Here, 13 crystals that contain phosphorus are candidates for a minimum direct gap of 0.86 eV, with a tolerance of 0.07 eV. Their minimum direct gaps are calculated singly with r2SCAN+D3(BJ), run in GPAW 26.7.0, until one fits. The atomic positions and cell shapes come from a prior relaxation at the PBEsol level.

The candidates are listed below together with their mean atomic mass, which is known beforehand.

| candidate | structure | mean atomic mass (u) |
|---|---|---|
| InBAsP | Pmn2_1 | 57.9 |
| AlInP2 | P-4m2 | 50.9 |
| AlBP2 | P3m1 | 24.9 |
| AlGa3Sb2P2 | Pmm2 | 67.7 |
| AlInAsP | Pmn2_1 | 61.9 |
| Al2Ga2As3P | Amm2 | 56.1 |
| Al2GaAs2P | P3m1 | 50.8 |
| RbCaInP2 | P-4m2 | 60.5 |
| Ga4SbAsP2 | Pmm2 | 67.2 |
| ZnGeP2 | I-42d | 50.0 |
| Ga6As5P | P3m1 | 68.7 |
| In4As3P | Pmm2 | 89.4 |
| GaAlP2 | R3m | 39.7 |

In crystals that contain phosphorus, as earlier calculations show, a higher mean atomic mass mostly coincides with a smaller minimum direct gap. The search takes this tendency as its guide.

1. Beginning with AlGa3Sb2P2, the minimum direct gap is found to be 0.63 eV.
2. Since the value is too low, the next candidate should have a lower mean atomic mass. RbCaInP2, with 60.5 u, gives 1.29 eV.
3. Linear estimation gives a mean atomic mass of about 65.2 u for the target. Among the candidates left, Ga4SbAsP2 lies nearest at 67.2 u, and its result is 0.83 eV.

This is the crystal the search was meant to find, and it took three runs to reach it.